The pressure at which the Debye temperature of CsBr (CsCl type) reaches 184 K within 4 K is sought. It is determined by PBEsol calculations with Quantum ESPRESSO 7.5. Runs are restricted to 0, 2, 4 and 8 GPa, and no other settings can be used.

Starting at 0 GPa, the result is 141 K.

A result below the target was obtained at the very first setting, which lay at one end of the range. Only one direction was therefore left open, and 2 GPa was run next, giving 169 K.

A linear estimate from the last two runs puts the target near 3.1 GPa. At 4 GPa, the closest setting available, 187 K is obtained.

The target of 184 K is thus met within the tolerance, and the search is concluded after three runs.